Calculations with PBEsol in VASP 6.6.1 are used to find the share of Cd replaced by Mg at which the linear thermal expansion coefficient at 300 K of CdTe (zinc blende) equals 3.81 ×10⁻⁶/K within 0.06 ×10⁻⁶/K. The choice is limited to 0, 25, 75 and 100 %, since calculations are possible at these settings and at no others.

At 0 %, the first calculation gives 5.45 ×10⁻⁶/K.

The search began at the limit of the available settings, and the result there was too high. With only one direction left open, the next run took 75 % and returned 3.95 ×10⁻⁶/K.

Still short of the target in the right direction, the search continues at 100 %. It gives 3.80 ×10⁻⁶/K.

Since the result is within the tolerance, the search ends.